# Exercise: screening crystals that contain calcium for a target band gap

There are 11 candidates, all of them crystals that contain calcium. We want one with a band gap of 2.788 eV, accurate to 0.200 eV. The calculations use PBE, run in CP2K. The geometries used here come from an earlier relaxation with PBEsol. The mean atomic mass of each candidate is already known. It is listed below.

```
candidate        structure  mean atomic mass (u)
BaCaHf2O6            I-42m                  63.0
CaZnCd2O4             P3m1                  49.3
CaV2O6                C2/m                  26.4
BaCaTi2O6            I-42m                  36.9
CaNi2Si           P6_3/mmc                  46.4
Ca6ZrO8              Fm-3m                  30.6
CaZrPd4Bi2            R-3m                 121.9
SrCa3S4              Pm-3m                  42.0
CaMnF4              I4/mcm                  28.5
Ba2SrCaTi4O12       I4/mmm                  39.3
CaIr2          cubic Laves                 141.5
```

For crystals that contain calcium, earlier results link the mean atomic mass to the band gap. A higher mean atomic mass mostly comes with a smaller band gap. The search follows this trend.

We start with CaZnCd2O4. The calculation gives 0.504 eV.

We are below the target. We therefore move to a lower mean atomic mass. The candidate CaV2O6 has 26.4 u and gives 2.790 eV.

This is within the tolerance. So this crystal is the one we were looking for.